Crystals of three elements selected by mean nearest-neighbour distance

Among 10 crystals of three elements, one with a mean nearest-neighbour distance of 2.629 Å within 0.040 Å is sought. Candidates are calculated one after another using r2SCAN+rVV10 in VASP.

The table below lists the candidates together with their known mean atomic mass.

| candidate | structure | mean atomic mass (u) |
|---|---|---|
| GePb3Se4 | Pm | 126.26 |
| SiSeS | P3m1 | 46.37 |
| Co2NiS4 | C2/m | 43.54 |
| PdGeTe3 | C2/m | 112.37 |
| GaAuTe2 | P-3m1 | 130.47 |
| SrSnS3 | P6_3mc | 60.50 |
| YAlO3 | P3m1 | 32.78 |
| WMo3N2 | C2/m | 83.28 |
| NiH2O2 | P3m1 | 18.54 |
| In2GeTe4 | R3m | 116.10 |

Among crystals of three elements, a higher mean atomic mass has in earlier results mostly gone together with a larger mean nearest-neighbour distance, and the selection follows this relation. The initial calculation, for SiSeS, yields 2.372 Å. The value lies below the target. The search therefore moves to SrSnS3, with a higher mean atomic mass of 60.50 u, and obtains 2.640 Å. This crystal thus meets the target of 2.629 Å within the tolerance and ends the search after two runs.